The search varies the pressure until the c-axis product of resistivity and mean free path of CuAu (P4/mmm) matches 9.09 ×10⁻¹⁶ Ω m² within 0.01 ×10⁻¹⁶ Ω m², using PBE in VASP. Only the settings 0, 1.5, 3, 4.5 and 6 GPa are available for this search.

The initial setting is 0 GPa, and the result is 9.14 ×10⁻¹⁶ Ω m². The first result, from a setting at the end of the range, lies above the target. The remaining settings all lie on one side, and the search picks 3 GPa from them. This run returns 9.06 ×10⁻¹⁶ Ω m². A linear estimate from the last two runs puts the target near 1.9 GPa. The run at 1.5 GPa, the closest setting available, gives 9.07 ×10⁻¹⁶ Ω m². Between the neighbouring settings 0 GPa and 1.5 GPa the result passes 9.09 ×10⁻¹⁶ Ω m², yet neither setting reaches the tolerance. The search reports 1.5 GPa as the closest, with 9.07 ×10⁻¹⁶ Ω m², and estimates from a straight line that the target lies at about 1.1 GPa.